The question is which of 11 crystals of space group Pmm2 reaches a volume per atom of 13.4 Å³, give or take 0.6 Å³. Each candidate gets its own PBE calculation in CP2K.

What we do know up front is the mean atomic mass of every candidate:

| candidate | mean atomic mass (u) |
|---|---|
| AlBSbN | 43.4 |
| Ti2SnPb3O9 | 65.3 |
| TaVSnC | 90.7 |
| Ba2NbAlO6 | 49.1 |
| AlBPN | 20.7 |
| AlBAsN | 31.7 |
| NbSiSnC | 62.9 |
| Zn3CdTeSe3 | 84.1 |
| SiGe2Pb | 95.1 |
| TiNbW2Si4 | 77.6 |
| MgZn5S6 | 45.3 |

Earlier results for crystals of space group Pmm2 show that those with a higher mean atomic mass mostly have a larger volume per atom. We can use that to guide the choice.

First up is TaVSnC: 17.7 Å³. Since the result is above the target, we pick Ti2SnPb3O9 with its lower mean atomic mass of 65.3 u. That gives 14.8 Å³. A linear estimate from the last two runs points to a mean atomic mass of around 53.0 u. So next is Ba2NbAlO6, at 49.1 u, and the result is 13.4 Å³. So the search stops here: this crystal is the one, found after three runs.